## Target transverse strain for Rb2AgBiBr6 (Fm-3m): a search over strain along [111] under uniaxial stress

The aim is to find the strain along [111] under uniaxial stress at which Rb2AgBiBr6 (Fm-3m) has a transverse strain of -0.38 %, to within 0.08 %. I use r2SCAN in VASP 6.6.1. The settings I can compute are limited to -2, -1, +1 and +2 %.

My first run is at -2 %. It gives 0.77 %. Result so far: too high. It is known that a crystal that is stretched in one direction usually shrinks across it, which points to +1 %. That run gives -0.37 %. That is within the tolerance, so the search ends here.